Calculations with GLLB-SC in GPAW 26.7.0 are used to find at which pressure the band gap of Al2InAs2P (I-4m2) comes to 2.33 eV, within 0.01 eV. Prior to the calculations, r2SCAN was used to relax the crystal structures. Runs could be performed at 0, 0.5, 1 and 2 GPa and at no other settings.

The first run, at 0 GPa, gives 2.26 eV. With the first run placed at the extreme end of the range and its result too low, the search could only move in one direction. 0.5 GPa was therefore tried next, giving 2.29 eV. The last two runs, joined by a straight line, point to about 1.17 GPa. The closest available setting, 1 GPa, gives 2.32 eV. That result is within the tolerance, and no further runs were needed.

Below, each of the runs described in this section is listed in the order in which it was made.

| pressure (GPa) | band gap (eV) |
|---|---|
| 0 | 2.26 |
| 0.5 | 2.29 |
| 1 | 2.32 |